Using SevenNet with SevenNet-0, we calculate the surface energy of 9 films that contain strontium one at a time, until one reaches 0.88 J/m² within 0.02 J/m².

The following table gives the mean nearest-neighbour distance for each candidate, as obtained in earlier calculations.

\begin{tabular}{lrrr}
\hline
candidate & crystal structure & film & mean nearest-neighbour distance (Å) \\
\hline
SrCaTeS(11-20) & R3m & 4.4 Å & 2.7975 \\
SrFe2As2(101) & I4/mmm & 11.3 Å & 2.4803 \\
SrAuBi(11-20) & P6\_3/mmc & 9.8 Å & 2.9373 \\
Sr2TiO4(100) & I4/mmm & 7.7 Å & 2.0853 \\
SrO(001) & rock salt & 7.8 Å & 2.5613 \\
Sr2VO4(001) & I4/mmm & 12.8 Å & 2.1291 \\
Sr2MgWO6(100) & I4/m & 11.3 Å & 2.0287 \\
Sr4Sb2O(100) & I4/mmm & 10.0 Å & 2.8433 \\
Sr3CrN3(0001) & P6\_3/m & 5.3 Å & 2.0578 \\
\hline
\end{tabular}

In earlier results for films that contain strontium, crystals whose mean nearest-neighbour distance is larger mostly have a surface energy that is lower. This gives us a reasonable order in which to try the candidates.

1. The calculation for SrO(001) comes first and gives 0.49 J/m².
2. That lies below the target, so we look for a smaller mean nearest-neighbour distance. The choice is Sr2TiO4(100), whose mean nearest-neighbour distance is 2.0853 Å, and the result is 0.88 J/m².

This is close enough to the target, so we have found the crystal in question.